Using PBE+D3(BJ) in SIESTA, we look for the strain along [0001] under uniaxial stress that gives Ga3InN4 (P3m1) a minimum direct gap of 0.896 eV, within 0.010 eV. A word on the structures: they were relaxed with PBEsol before the calculations reported here. We are restricted to the settings -3, -2, -1 and 0 %, since these are the only ones for which calculations can be run.

At 0 %, the starting point, the result is 0.820 eV. A value that is too low at the very edge of the range leaves only one side to search. Of the settings on that side, -1 % comes next. It gives 0.897 eV. With this result inside the tolerance, the search is complete. It took two runs.